We sought the biaxial strain in the (001) plane at which AsSI (Pnma) had a mean nearest-neighbour distance of 2.4999 Å, within 0.0004 Å, and answered the question with PET-OMat-S+D3(BJ) in UPET. Only the settings -2, -1, 0, +1 and +2 % were open to calculation.

The search began at -1 %, where the value came out at 2.5065 Å.
The value was too high. Since one run alone did not indicate the direction, a second one followed at +1 %, giving 2.5022 Å.
The last two runs, joined by a straight line, pointed to about +2.1 %. The next run was therefore made at +2 %, the nearest setting available, and gave 2.5001 Å.
This result met the target of 2.4999 Å within the tolerance, which ended the search after three runs.

The entries in the table below follow the sequence in which the calculations were performed.

```
strain (%)	mean nearest-neighbour distance (Å)
-1	2.5065
1	2.5022
2	2.5001
```